At which share of Hg replaced by Cd does the formation energy of RbHg4As3 (P4/mmm) come to −0.2319 eV/atom, within 0.0060 eV/atom? This is determined with PBE in SIESTA 5.4.2. The accessible settings are limited to 0, 25, 75 and 100 %.

At 25 %, the first run yields −0.1523 eV/atom. This is too high, and one run does not show which way to go, so a second run is made at 0 %. It gives −0.1462 eV/atom. The step was in the wrong direction. A run at 75 %, on the opposite side, gives −0.2342 eV/atom. The target of −0.2319 eV/atom is thus met within tolerance, after three runs.

All runs described above are listed below in the order in which they were performed.

\begin{tabular}{lr}
\hline
share replaced (\%) & formation energy (eV/atom) \\
\hline
25 & -0.1523 \\
0 & -0.1462 \\
75 & -0.2342 \\
\hline
\end{tabular}